# Screening of crystals of space group R-3m by maximum zone-centre phonon frequency without LO shift

A crystal with a maximum zone-centre phonon frequency without LO shift of 508 cm⁻¹ (tolerance 20 cm⁻¹) is sought among 11 crystals of space group R-3m. Each candidate is calculated in turn, using PBEsol in Quantum ESPRESSO 7.5.

From earlier calculations, the bulk modulus is available for every candidate. These values are tabulated below.

| candidate | bulk modulus (GPa) |
|---|---|
| LiGaO2 | 134.49 |
| LiSbS2 | 49.42 |
| NaRhO2 | 129.32 |
| CaPbF4 | 80.27 |
| CsAsF6 | 10.58 |
| NaInF4 | 63.23 |
| TaAlC2 | 261.44 |
| RbLaSe2 | 34.63 |
| Ca2BrN | 60.93 |
| CsYTe2 | 29.63 |
| AuIrS2 | 134.31 |

The selection was guided by earlier results for crystals of space group R-3m, according to which those with a higher bulk modulus mostly have a higher maximum zone-centre phonon frequency without LO shift. CsYTe2 is calculated first: 178 cm⁻¹. The value falls short of the target. A higher bulk modulus is chosen, that of LiGaO2 (134.49 GPa), giving 568 cm⁻¹. From a straight line through the latest two points, a bulk modulus of about 118.36 GPa is expected. NaRhO2 (129.32 GPa) is calculated next: 514 cm⁻¹. This crystal is the one sought, and the search ends here.